For LaAl2Ge2 (P-3m1), the strain along [0001] under uniaxial stress is sought at which the c-axis Drude plasma energy equals 1.76 eV to within 0.01 eV. The c-axis Drude plasma energy is calculated with r2SCAN using the unnamed plane-wave code. It should be recorded that runs were possible at -2, -1, 0, +1 and +2 % and at no other settings.

The series began at 0 %, with a result of 1.88 eV. As the value is too high and the direction is not yet known, a second point was calculated at +2 %. The result was 2.10 eV. The last two results, joined by a straight line, indicate roughly -1.1 %. At -1 %, the closest setting, the result was 1.80 eV. The result moved towards the target without reaching it. A run further on, at -2 %, gave 1.74 eV. The target of 1.76 eV is bracketed by the results for -2 % and -1 %, which are neighbours among the available settings. Both miss the tolerance, so no setting is accepted. The result for -2 % is the closest, at 1.74 eV. By linear interpolation the target would be reached at about -1.7 %.